We ask at which share of Pd replaced by Pt the volume per atom of Pd (fcc) reaches 15.384 Å³, within 0.020 Å³, and answer this with calculations using PBE in VASP. We restrict the runs to 0, 25, 50, 75 and 100 %, and no intermediate settings are computed.

We begin at 25 % and obtain 15.322 Å³.

We need a second point to find the direction, as the result is too low. At 75 %, the calculation yields 15.496 Å³.

A straight line through the last two runs reaches the target at about 43 %. The nearest available setting is 50 %, and it gives 15.392 Å³.

This is within the tolerance of the target value, so the search ends.